The aim is to find which of 11 crystals of space group Cmm2 has a volume per atom of 13.963 Å³, to within 0.600 Å³. The volume per atom is calculated for one candidate at a time with r2SCAN in the unnamed plane-wave code.

For each candidate, the mean atomic mass is available in advance, as follows.

| candidate | mean atomic mass (u) |
|---|---|
| SiGePb2O8 | 53.6 |
| Zr2TiSiO8 | 32.2 |
| ZnCd3Se2S2 | 78.1 |
| TaNbMo2 | 116.4 |
| TiTaW2 | 149.1 |
| Ba3ZrTi2O9 | 49.5 |
| MnCu3Se2S2 | 58.5 |
| TaNbW2 | 160.4 |
| ZnCd3Te2S2 | 90.2 |
| AlGa3Sb2As2 | 78.7 |
| TiVSiGe | 49.9 |

Earlier results for crystals of space group Cmm2 show that those with a higher mean atomic mass mostly have a larger volume per atom, and this guides the choice of candidates.

ZnCd3Te2S2 is taken first, and its volume per atom is 28.364 Å³. The result lies above the target. The next choice, Zr2TiSiO8, has a lower mean atomic mass of 32.2 u and gives 10.875 Å³. Drawing a straight line through the two latest results gives a mean atomic mass of about 42.4 u. Ba3ZrTi2O9, with 49.5 u, is the nearest of those remaining and gives 13.651 Å³. This crystal is therefore the one being looked for.